# The biaxial strain in the (11-20) plane that gives AlGa2As2P (P3m1) a chosen in-plane stress

At which biaxial strain in the (11-20) plane does the in-plane stress of AlGa2As2P (P3m1) reach -1.48 GPa? A deviation of 0.30 GPa is allowed. The runs use LDA in CP2K. The settings at which a calculation may be performed are restricted to -1.5, -0.75, +0.75 and +1.5 %.

The first result is 1.25 GPa. It comes from the run at +0.75 %. So far the result was too high. It is known that more stretching needs more tensile stress. That pointed to -1.5 % as the next setting. The run gave -2.60 GPa.

Draw a straight line through the last two results. It meets the target near -0.85 %. The closest setting is -0.75 %, which gives -1.28 GPa. The search ends at -0.75 %. The value there is -1.28 GPa, which meets the target.